For BaSrTi2O6 (Amm2), we search for the strain along [001] under uniaxial stress that gives a band gap of 1.87 eV, within 0.02 eV, using WC as implemented in PySCF. A relaxation with PBEsol provides the crystal structures used here. We compute this quantity only at -4.5, -3, -1.5 and 0 %.

The first run, at 0 %, gives 1.93 eV. The search starts at one end of the range, where the value turns out too high. The remaining settings all lie on one side, and the run with -3 % returns 1.67 eV. With the target between the values at -3 % and 0 %, the next run goes to -1.5 %. It yields 1.86 eV. The run at -1.5 % gives 1.86 eV and meets the target of 1.87 eV, after three runs in total.